## The density of states near the Fermi level of Al3Ru4Mo (I4/mmm) as a function of the thickness of a film with (100) faces

At which thickness of a film with (100) faces does the density of states near the Fermi level of Al3Ru4Mo (I4/mmm) come to 0.657 states/eV per atom, within 0.020 states/eV per atom? This question is answered here with r2SCAN calculations in the unnamed code. Only the settings 4.2, 6.4, 8.5 and 10.6 Å were available for the runs.

I started with a run at 10.6 Å, which gives 0.605 states/eV per atom. A value below the target was obtained in the first run, which used a setting at one end of the range. The search is therefore continued on the one remaining side, with 6.4 Å. The result is 0.827 states/eV per atom. The target lies between the results at 6.4 Å and 10.6 Å, so the next run was made at 8.5 Å, between the two, and it gives 0.660 states/eV per atom. Since this result lies within the tolerance, the search was complete after three runs.

For reference, every run from this search is collected in the following table, in the order they were made.

```
thickness (Å)  DOS within 0.2 eV of the Fermi level (states/eV per atom)
10.6                                                               0.605
6.4                                                                0.827
8.5                                                                0.660
```